Which of the 11 crystals of two elements reaches a minimum direct gap of 1.182 eV, within 0.070 eV? To answer this, rVV10 calculations in VASP are run for one candidate at a time.

From earlier calculations, the volumes per atom of the candidates are as follows.

```
candidate        volume per atom (Å³)
BiS2 (C2/m)                      25.0
InS (R3m)                        27.2
PbO (P4/nmm)                     20.8
WSe2 (P6_3/mmc)                  21.5
SiTe2 (P2_1/c)                   34.0
HC2 (P2_1/c)                      9.3
GaSe (P6_3mc)                    25.8
GaSe (P6_3/mmc)                  25.8
ZrS2 (P6_3mc)                    23.3
PS2 (C2/m)                       21.0
WSe2 (P6_3mc)                    21.6
```

Earlier results for crystals of two elements show that those with a larger volume per atom mostly have a smaller minimum direct gap, and this guides the choice.

Starting with SiTe2, the calculation gives 0.831 eV. Since the result is below the target, the next candidate has a smaller volume per atom. The choice is GaSe (P6_3mc) (25.8 Å³), which gives 0.309 eV. Against the rule of thumb, GaSe (P6_3mc) takes the result further from the target. The volume per atom alone does not decide, and the search goes on. Since the result is below the target, the next candidate has a smaller volume per atom. The choice is PbO (20.8 Å³), which gives 1.967 eV. From a linear estimate through the last two results, the target lies near a volume per atom of 23.2 Å³. The closest remaining candidate is ZrS2, at 23.3 Å³, which gives 1.444 eV. Drawing a straight line through the two latest results gives a volume per atom of about 24.6 Å³. Among the remaining crystals, BiS2 (25.0 Å³) is nearest, with a result of 1.221 eV. That value lies close enough to 1.182 eV, and this crystal ends the search after five runs.